### Screening crystals that contain selenium for a target minimum direct gap

We search 10 crystals that contain selenium for a crystal with a minimum direct gap of 2.31 eV, accepting deviations up to 0.05 eV. Each candidate is calculated separately with rev-vdW-DF2 in Quantum ESPRESSO 7.5.

Values of the volume per atom from earlier calculations are available for all candidates and are listed below.

```
candidate    structure  volume per atom (Å³)
Mo2Se3S           Imm2                  19.9
Pb3SeO6         P2_1/m                  17.4
Sn2SeS          Pmc2_1                  26.2
Sn5Se7S3          P3m1                  25.4
RuSe2             Pa-3                  17.7
HfSe2             R-3m                  25.8
ZnSnTeSe         P-6m2                  34.9
Ga2SeS           P-6m2                  23.3
SnPb3Te2Se2         Pm                  31.9
InSe             P-6m2                  29.9
```

Among crystals that contain selenium, a larger volume per atom has in earlier results mostly gone together with a smaller minimum direct gap. The search uses this to decide which candidate to try. For ZnSnTeSe, with which the search opens, the result is 0.39 eV. To raise the value toward the target, a crystal with a smaller volume per atom is chosen next: RuSe2, at 17.7 Å³, which gives 0.57 eV. Because the last result is too low, we move to Pb3SeO6, whose volume per atom of 17.4 Å³ is smaller. The calculation yields 2.34 eV. That agrees with the target of 2.31 eV closely enough, so this is the crystal in question, and the search stops.